Target for this search: a density of 10.76 g/cm³ for Ag (fcc), within 0.40 g/cm³, set by choosing the share of Ag replaced by Au. The runs are done with PBEsol in the unnamed code. We can run the calculations at 0, 25, 50, 75 and 100 %, and at no other settings.

At 25 %, the first result is 12.95 g/cm³. The result lies above the target. To find out which way to move, a second run is made at 0 %, giving 10.76 g/cm³. Being within the tolerance, this result concludes the search.